Screening films with (100) faces by minimum direct gap

A minimum direct gap of 1.321 eV, within 0.050 eV, is sought among 10 films with (100) faces. The minimum direct gap of each candidate is obtained separately from a PBE calculation in VASP.

The following table gives, for each candidate, the mean nearest-neighbour distance obtained in earlier calculations.

```
candidate,crystal structure,film,mean nearest-neighbour distance (Å)
Al4GaP5(100),I-4,13.1 Å,2.34
TiO2(100),rutile,11.6 Å,1.89
LiAgF2(100),Pmn2_1,6.3 Å,1.92
CdSb2(100),Pna2_1,11.3 Å,2.83
Al3Ga2As5(100),I-4m2,6.1 Å,2.47
InCuSe2(100),Pmn2_1,4.1 Å,2.41
LaCuTeO(100),P4/nmm,8.4 Å,2.42
SiO2(100),rutile,8.5 Å,1.74
SrSnO3(100),Pnma,11.6 Å,2.14
Cd3Br4F2(100),I4/mmm,16.2 Å,2.46
```

Earlier results for films with (100) faces show that those with a larger mean nearest-neighbour distance mostly have a smaller minimum direct gap, and this guides the choice of candidates.

Starting with CdSb2(100), the calculation gives 0.795 eV. As the result is too low, the search moves to a smaller mean nearest-neighbour distance and takes Al3Ga2As5(100) (2.47 Å), which comes out at 0.687 eV. Contrary to the rule of thumb, Al3Ga2As5(100) took the result further from the target, which shows that the mean nearest-neighbour distance does not decide the matter alone. The search goes on. Since the result lies below the target, the next candidate should have a smaller mean nearest-neighbour distance. The crystal InCuSe2(100), with 2.41 Å, gives 0.510 eV. With InCuSe2(100) the value went the wrong way, despite what the mean nearest-neighbour distance suggested, so more than the mean nearest-neighbour distance is at work here. Further candidates follow. To bring the result up, a crystal with a smaller mean nearest-neighbour distance is needed, and SrSnO3(100), with a mean nearest-neighbour distance of 2.14 Å, gives 1.293 eV. The result lies within the allowed deviation from the target, and this crystal ends the search.